The task is to find the biaxial strain in the (11-20) plane at which the mean nearest-neighbour distance of Al2Ga3InP3N3 (P31m) reaches 2.1021 Å, within 0.0010 Å. This is answered by calculations with MS2 in GPAW. Only the settings -1.5, 0, +1.5 and +3 % are available for the runs.

The first run, at 0 %, gives 2.0972 Å. The result so far is too low, and since stretching a crystal usually moves its atoms apart, the setting +1.5 % is the appropriate next step. It gives 2.1027 Å. This is within the tolerance, and the search ends here.